**Share of P replaced by Mo and the distance to the site's neighbours of CuPN2 (I-42d)**

The aim is to find the share of P replaced by Mo at which the distance to the site's neighbours of CuPN2 (I-42d) reaches 1.932 Å, within 0.002 Å. Calculations with PBEsol in the unnamed code are used to answer this. Runs can be carried out at 0, 6.25, 10 and 25 %, and at no other settings.

A first calculation is made at 0 % and gives 1.656 Å. Because the opening run at the extreme end of the range already produced a value below the target, the search could move in one direction only. At 6.25 % the result was 1.916 Å. The direction of the last step was correct, but the target was not reached. Continuing to 10 % gives 1.928 Å. Further along in the same direction, at 25 %, the calculation gives 1.932 Å, as the previous step was too short. With this value inside the tolerance, no further runs are needed.